Using VASP with PBEsol, a series of runs for Ba2SnO4 (I4/mmm) was made to locate the strain along [110] under uniaxial stress that gives a density of 6.678 g/cm³ to within 0.007 g/cm³. At -1, 0, +1 and +2 %, and at no other setting, runs could be performed.

The search begins at 0 %, where the result is 6.691 g/cm³. So far the result is too high, and stretching a crystal usually lowers its density. The search therefore moves to +2 %, where the value is 6.623 g/cm³. As 0 % and +2 % give results on either side of the target, the search continues at +1 %, which lies between them. The value there is 6.657 g/cm³. For the neighbouring settings 0 % and +1 %, the results lie on either side of 6.678 g/cm³, yet neither is close enough. The search therefore ends without a match. The nearest result, 6.691 g/cm³, belongs to 0 %, and a linear estimate puts the target at about +0.4 %.